This search sought the strain along [010] under uniaxial stress giving FeTeS (P2_1/c) a density of 6.945 g/cm³, within 0.007 g/cm³. All runs used PBE with VASP 6.6.1. Runs were possible only at -1, 0, +1 and +2 %.

A first calculation at 0 % returned 6.895 g/cm³. It is known that stretching a crystal usually lowers its density. Because the current value was too low, -1 % was chosen next. It gave 6.944 g/cm³. This was within the tolerance, and the search for 6.945 g/cm³ ended after two runs.